**Finding the right share of Se replaced by S for a chosen longitudinal speed of sound in Ga2CuPSe2 (I-4m2)**

The aim is to find the share of Se replaced by S that gives Ga2CuPSe2 (I-4m2) a longitudinal speed of sound of 4.78 km/s, within 0.04 km/s. This is worked out with a series of calculations using PET-OMAD-S in UPET 0.3.1. Results can be obtained for 0, 25, 50, 75 and 100 % and nothing in between.

At 50 %, the first calculation comes out at 5.06 km/s.

It is too high so far, but one run alone cannot tell us which way to move. A second run at 100 % gives 5.46 km/s.

The last two runs, joined by a straight line, reach the target at roughly 15 %. So the next run is at 25 %, the nearest setting available, giving 4.89 km/s.

A linear estimate from the last two runs points to about 11 %. The nearest setting we can use is 0 %, and it gives 4.75 km/s.

This meets the target of 4.78 km/s within the tolerance, so no further runs are needed. In all, the search took four runs.